**Finding the biaxial strain in the (010) plane at which Nb2Pd3Se8 (Pbam) reaches a target band gap**

To find the biaxial strain in the (010) plane that brings the band gap of Nb2Pd3Se8 (Pbam) to 0.572 eV (tolerance 0.020 eV), we ran a series of PBE calculations in VASP. Only the settings -3.6, -2.4, -1.2 and 0 % are accessible in the present set of runs.

Our initial setting of 0 % gives 0.608 eV.
-1.2 % was tried next, because the first run, made at the end of the range of settings, gave a value that was too high and left candidates on one side only. It gave 0.561 eV.
This lies within the tolerance, and the search for 0.572 eV ended after two runs.